Which of 11 crystals of space group R-3m has an elastic constant C13 of 30 GPa, within 3 GPa? To find out, the elastic constant C13 was calculated for one candidate after another with PBE in VASP 6.6.1.

Earlier calculations give the mean nearest-neighbour distance for every candidate, as shown in the following table.

| candidate | mean nearest-neighbour distance (Å) |
|---|---|
| InBiN2 | 2.43 |
| Na3Ag2Cl5 | 2.82 |
| CsKBr2 | 3.47 |
| LiPO2 | 2.13 |
| Cd | 3.03 |
| Y2ScAlN4 | 2.28 |
| Na2HCl | 2.62 |
| LiInO2 | 2.23 |
| CsLi6BiO6 | 2.09 |
| Cs2Rb2PI | 3.56 |
| SiC | 1.76 |

Previous results indicate that, for crystals of space group R-3m, those with a larger mean nearest-neighbour distance tend to have a lower elastic constant C13. I used this to select the candidates.

1. For the first candidate, LiInO2, the elastic constant C13 is 37 GPa.
2. As this is too high, a crystal with a larger mean nearest-neighbour distance was needed, and InBiN2, at 2.43 Å, gives 85 GPa.
3. The rule of thumb does not work for InBiN2, whose result moved away from the target. The mean nearest-neighbour distance is evidently not the whole story, and the search goes on. Since the result is too high, I moved to Cs2Rb2PI, whose mean nearest-neighbour distance is larger at 3.56 Å, and this gives 5 GPa.
4. The last two results give a linear estimate of about 3.21 Å for the mean nearest-neighbour distance. Among those left, Cd comes nearest at 3.03 Å, and its result is 30 GPa.

The result is within the tolerance of the target, which means this is the crystal being looked for. The search took four runs.